Using MACE-MPA-0 in MACE, we calculate the density of one candidate after another from 15 crystals of space group Immm that contain nitrogen until one comes within 0.300 g/cm³ of 9.957 g/cm³.

The candidates, with their known mean atomic mass, are listed in the following table.

```
candidate  mean atomic mass (u)
ZrHf4N5                    87.5
Sc3Al2N5                   25.9
Zr2NbN3                    52.9
Hf2CrN3                    75.2
Lu2In3N5                   76.4
Lu2TaN3O                   84.1
Ta2Nb3N5                   71.1
Ti2CrN3                    31.6
ZrNb2CN2                   52.8
ZrRu2N3                    55.9
Lu2Al3N5                   50.1
TaAl2N3O                   41.8
Sc4Al3N7                   25.6
Sc4AlN5                    27.7
TaNb2CN2                   67.8
```

Within crystals of space group Immm that contain nitrogen, earlier calculations suggest that a higher mean atomic mass usually comes with a higher density. That tendency guides which candidate is tried next. The search begins with ZrNb2CN2, for which the calculation gives 7.613 g/cm³. As the result lies below the target, the next choice is Ta2Nb3N5, with a higher mean atomic mass of 71.1 u. It gives 10.649 g/cm³. From the last two results, a straight line suggests a mean atomic mass of about 66.9 u. The remaining candidate closest to this is TaNb2CN2 (67.8 u), giving 10.130 g/cm³. That matches the target, 9.957 g/cm³, and the search ends here.